At which strain along [0001] under uniaxial stress does the volume per atom of Ta2C (CdI2 type) come to 13.720 Å³, within 0.020 Å³? This was determined from PBEsol calculations performed in CP2K. Runs are available at 0, +1, +2 and +3 % and at no other settings.

The first calculation, at +3 %, gave 13.832 Å³. It is known that stretching a crystal usually gives it more volume. With the current value too high, the search moved to +1 %, where the result was 13.674 Å³. A linear estimate based on the last two runs places the target near +1.6 %. We therefore calculated at +2 %, the closest available setting, and obtained 13.751 Å³. No setting met the tolerance. The target of 13.720 Å³ lies between the results for +1 % and +2 %, which are neighbouring settings, but neither result is close enough. The nearer of the two is +2 %, with 13.751 Å³, and linear interpolation between them places the target at about +1.6 %.